Calculations with PBE in GPAW are used to find a pressure for HfTi2MoN4 (P3m1). At that setting, the lattice parameter a should equal 2.9702 Å within 0.0010 Å. Only the settings 0, 1.5, 3, 4.5 and 6 GPa can be computed. Values between them are not available.

The search starts at 4.5 GPa, which gives 2.9570 Å. So far the result is too low. It is known that pressure usually shortens the lattice parameters. The search therefore moves to 1.5 GPa. The value there is 2.9674 Å.

A straight line through the two latest results suggests about 0.7 GPa. Since 0 GPa is the nearest setting, we run there. It gives 2.9728 Å. Neither 0 GPa nor 1.5 GPa gives a result within the tolerance, although the target of 2.9702 Å lies between them. No other setting lies in between. The closest result is 2.9728 Å, from 0 GPa. A straight line between the two points meets the target near 0.7 GPa.